Biaxial strain in the (111) plane and the density of VTlAgF6 (F-43m)

For VTlAgF6 (F-43m), the biaxial strain in the (111) plane is sought that gives a density of 5.328 g/cm³ to within 0.006 g/cm³. Each setting is evaluated with PBEsol in VASP. Runs can be carried out at -4.5, -3, -1.5 and 0 %, and at no other settings.

For the first run, at -3 %, the value obtained is 5.279 g/cm³. As the result is too low and stretching a crystal usually lowers its density, the search moves to -4.5 %. That run gives 5.329 g/cm³. Since the target of 5.328 g/cm³ is met within the tolerance, the search stops here.